## Share of Nb replaced by W as a handle on the density of states near the Fermi level of TaNbC2 (P-6m2)

Let's find, for TaNbC2 (P-6m2), the share of Nb replaced by W at which the density of states near the Fermi level is 0.47 states/eV per atom, allowing 0.01 states/eV per atom either way. The calculations are done with r2SCAN in GPAW 26.7.0. Here the choice is fixed in advance: a run is possible at 0, 33.3, 66.7 and 100 % and at no other setting.

The first run, at 66.7 %, gives 0.59 states/eV per atom. The result is too high. To find out which way to go, we need a second point, taken at 0 %, and it comes out at 0.71 states/eV per atom. That step went the wrong way, so we go to the other side, 100 %, and get 0.48 states/eV per atom. Here the result is inside the tolerance, and the search is done after three runs.